## What share of Si replaced by Al gives Si7Ge (Cm) the wanted lattice parameter b

For Si7Ge (Cm) I look for the share of Si replaced by Al that brings the lattice parameter b to 3.8952 Å, give or take 0.0006 Å, using PET-OMat-S in UPET. My calculations are restricted to 0, 1.59, 2.38 and 3.57 %, so the answer has to come from those runs.

I start at 0 %, which gives 3.8883 Å. Result of the first run too low, and that run used the extreme setting at its end of the range. So I can only move one way. 1.59 % gives 3.8941 Å.

That moved the right way but not far enough, so I go further, to 3.57 %. It gives 3.9009 Å. Since the target falls between 1.59 % and 3.57 %, the next run is at 2.38 %, which gives 3.8969 Å. Between 1.59 % and 2.38 % there is no further setting to try. Their results bracket 3.8952 Å, but neither falls within the tolerance. I note 1.59 % as the closest, with 3.8941 Å, and a linear estimate of about 1.90 % for where 3.8952 Å would be reached.